Screening of crystals that contain tantalum by band gap

Among 15 crystals that contain tantalum, one with a band gap of 2.785 eV, within 0.200 eV, was sought. Each candidate was calculated in turn with HSE06 in VASP 6.6.1. The crystal structures had been relaxed with PBE beforehand. The candidates, with their mean atomic mass as already known:

```
candidate         structure  mean atomic mass (u)
ScTaSi2O8             I-4m2                  34.2
TaNbN2                   Pc                  75.5
LiTaO3                  R-3                  47.2
TaN               rock salt                  97.5
YTaO4                 P-4m2                  55.6
TaTlPb2O6             Fm-3m                  89.6
TaNbCu2O6                R3                  49.7
Ba2ScTaO6              Pmm2                  59.7
Li2TaNbO6               R-3                  38.4
Ba2TaBiO6               R-3                  76.1
TaNbAu2S6            Pmc2_1                  86.0
NaTaO3     cubic perovskite                  50.4
ScTaPb2O6             Fm-3m                  73.6
Sr2TaAlO6            P4/mmm                  47.9
TaNbN2                 Imm2                  75.5
```

Earlier results for crystals that contain tantalum showed that those with a higher mean atomic mass mostly had a smaller band gap. This guided the choice of candidates.

For NaTaO3, the first candidate, the band gap came out as 3.601 eV.

This was too high, so a crystal with a higher mean atomic mass came next: Ba2ScTaO6, whose mean atomic mass was 59.7 u. It gave 2.677 eV.

This one fell within the tolerance and was taken as the result of the search for 2.785 eV.